Among 11 crystals that contain aluminium, the aim was a maximum lasting d-shell moment of 0.13 μB to within 0.02 μB. Each candidate was calculated in turn with PBEsol+DMFT in w2dynamics 1.1.5 on the bands of Quantum ESPRESSO 7.5. Structural relaxation had been done separately, with r2SCAN. The calculations assume a paramagnet at 600 K. The table below lists the maximum instantaneous d-shell moment of each candidate from earlier calculations.

```
candidate  structure  max. instantaneous moment of a d shell (μB)
Al4Ni3Pt        Cmmm                                        0.931
HfAlNi2      Heusler                                        1.014
Al3Ru2         P-3m1                                        1.383
AlNi           P2_13                                        0.949
AlNiAg3           Cm                                        1.024
TiTaAl6       P4/mmm                                        1.660
Mn4Al5Co      P4/mmm                                        2.967
Al2CuRu       P4/mmm                                        1.345
AlCoGe          Imma                                        1.329
ZrHfTiAlN       Amm2                                        1.579
VAlCo2        P4/mmm                                        1.938
```

Among crystals that contain aluminium, earlier results had shown that the maximum lasting d-shell moment was mostly larger where the maximum instantaneous d-shell moment was larger. We used this to pick candidates.

First, Al3Ru2 was calculated and gave 0.07 μB.

To bring the value up, we picked TiTaAl6, with a larger maximum instantaneous d-shell moment of 1.660 μB, and obtained 0.13 μB.

With this result the crystal was identified, and the search was complete.